Which of the crystals of space group P6_3/mmc meets a target density

Target: a density of 7.036 g/cm³, within 0.400 g/cm³. Candidates: 11 crystals of space group P6_3/mmc. Method: r2SCAN in the unnamed plane-wave code, one calculation per candidate.

Here is the mean atomic mass of every candidate, which is known beforehand.

| candidate | mean atomic mass (u) |
|---|---|
| W | 183.8 |
| Pd | 106.4 |
| Pb2B | 141.7 |
| Ti4AlC3 | 31.8 |
| In2Sb | 117.1 |
| SiSe3 | 66.2 |
| BeS | 20.5 |
| Ti3C2 | 33.5 |
| NaH | 12.0 |
| Cu | 63.5 |
| InSb | 118.3 |

Among crystals of space group P6_3/mmc, a higher mean atomic mass has mostly gone with a higher density in earlier results. That is used here to pick candidates. Candidate one is SiSe3, and it gives 4.337 g/cm³. Since the value falls short, we turn to In2Sb, with a higher mean atomic mass of 117.1 u. The result is 7.127 g/cm³. This crystal fits the target, and the search ends here.